## Search for a target density among crystals of space group P-6m2

We search 9 crystals of space group P-6m2 for a density of 8.128 g/cm³, within 0.300 g/cm³, calculating one candidate at a time with PBEsol in VASP 6.6.1.

For all candidates, the mean atomic mass is known in advance:

| candidate | mean atomic mass (u) |
|---|---|
| Ga5Hg | 91.53 |
| Rh3Ru7 | 101.62 |
| BaSrZr2S6 | 59.98 |
| La2ScAlO6 | 44.58 |
| TiTaSi2 | 71.25 |
| CuPd2Sn | 98.77 |
| VCrMo2N4 | 43.86 |
| Pd2Ir2SiGe | 116.33 |
| CoOs | 124.58 |

The choice is guided by earlier results for crystals of space group P-6m2, in which a higher mean atomic mass mostly coincides with a higher density. The search begins with CoOs. Its density is 16.601 g/cm³. Being above the target, this calls for a lower mean atomic mass. BaSrZr2S6, at 59.98 u, gives 4.157 g/cm³. A straight line through the last two results puts the target at a mean atomic mass of about 80.59 u. Of the remaining candidates, TiTaSi2 comes nearest (71.25 u) and gives 7.822 g/cm³. This lies below the target. With its higher mean atomic mass of 91.53 u, Ga5Hg is calculated next and gives 8.017 g/cm³. The crystal matches the target value 8.128 g/cm³ within the tolerance, which ends the search.